# Searching among crystals that contain titanium for a chosen density of states near the Fermi level

Suppose we need a crystal with a density of states near the Fermi level of 0.364 states/eV per atom, within 0.030 states/eV per atom, and we have 11 crystals that contain titanium to choose from. The density of states near the Fermi level is calculated with PBEsol in VASP, one candidate at a time.

Before we start, it helps to look at what earlier calculations tell us. The following table gives the mean nearest-neighbour distance for each candidate.

```json
[
  {"candidate": "TiTaVSi3 (Imm2)", "mean nearest-neighbour distance (Å)": 2.46},
  {"candidate": "TiTaMo2 (Heusler)", "mean nearest-neighbour distance (Å)": 2.74},
  {"candidate": "Ti3Co (P4/mmm)", "mean nearest-neighbour distance (Å)": 2.61},
  {"candidate": "Ti3AlCo4 (Im-3m)", "mean nearest-neighbour distance (Å)": 2.52},
  {"candidate": "HfTi3N4 (Pm-3m)", "mean nearest-neighbour distance (Å)": 2.15},
  {"candidate": "TiNbGe4 (F222)", "mean nearest-neighbour distance (Å)": 2.62},
  {"candidate": "TiAlPd2 (Heusler)", "mean nearest-neighbour distance (Å)": 2.68},
  {"candidate": "HfTi2N3 (I4/mmm)", "mean nearest-neighbour distance (Å)": 2.09},
  {"candidate": "TiInP2 (P4/mmm)", "mean nearest-neighbour distance (Å)": 2.57},
  {"candidate": "NaTiBrN (R3m)", "mean nearest-neighbour distance (Å)": 2.35},
  {"candidate": "Ti3Co4Cu (R-3m)", "mean nearest-neighbour distance (Å)": 2.43}
]
```

To choose among the candidates, we rely on earlier results for crystals that contain titanium. In those, a larger mean nearest-neighbour distance has mostly been accompanied by a higher density of states near the Fermi level.

Our first choice is TiTaMo2. Its density of states near the Fermi level turns out to be 1.157 states/eV per atom. To bring the value down toward the target, we pick a crystal with a smaller mean nearest-neighbour distance, namely HfTi3N4 with 2.15 Å. It yields 0.422 states/eV per atom. Estimate by straight line: mean nearest-neighbour distance ≈ 2.10 Å. Next HfTi2N3 (2.09 Å): 0.360 states/eV per atom. So this is the crystal we were looking for, with a result close enough to 0.364 states/eV per atom. The search took three runs.